# A wanted density of states near the Fermi level among crystals that contain lanthanum

Question: which of 15 crystals that contain lanthanum reaches a density of states near the Fermi level of 0.439 states/eV per atom, within 0.040 states/eV per atom? I answer it one calculation at a time, with LDA in VASP. Earlier calculations give the volume per atom of each candidate:

| candidate | structure | volume per atom (Å³) |
|---|---|---|
| La2TiGaO6 | P4/mmm | 11.486 |
| LaS | rock salt | 24.020 |
| LaSc3N | Pm-3m | 18.756 |
| LaMgSi | I4_1md | 24.117 |
| LaHfN2 | R-3m | 13.655 |
| LaNi2Sn2 | I4/mmm | 19.735 |
| La2TiMnO6 | Fm-3m | 11.032 |
| La2Al3In | Pmm2 | 23.749 |
| LaPd2As2 | I4/mmm | 18.650 |
| La2ScCr | Pmm2 | 23.966 |
| La2ScFeS6 | P4/mmm | 19.766 |
| LaHfPt2 | Amm2 | 20.600 |
| BaLaFe2O6 | Fm-3m | 11.120 |
| LaGa3Ag | I-4m2 | 19.232 |
| LaGa3Pd | I-4m2 | 18.638 |

For crystals that contain lanthanum, I know from earlier results that the density of states near the Fermi level is mostly higher when the volume per atom is larger. I pick candidates accordingly.

1. I start with La2ScCr. Its density of states near the Fermi level comes out at 1.330 states/eV per atom.
2. That is above the target. Next is La2TiGaO6, with a smaller volume per atom of 11.486 Å³. Result: 0.414 states/eV per atom.

So this is the one, and I stop here.